This section determines, by SevenNet-0 calculations in SevenNet, the biaxial strain in the (001) plane for which the mean nearest-neighbour distance of CsPbI3 (Pnma) is 3.371 Å, within 0.001 Å. Runs are restricted to the settings -0.75, 0, +0.75 and +1.5 %.

The initial run is made at 0 % and gives 3.377 Å.

At this stage the result was too high. It is known that stretching a crystal usually moves its atoms apart. Accordingly, the search moved to -0.75 %, where the calculated value was 3.371 Å. This result lies within the tolerance, and the search ended.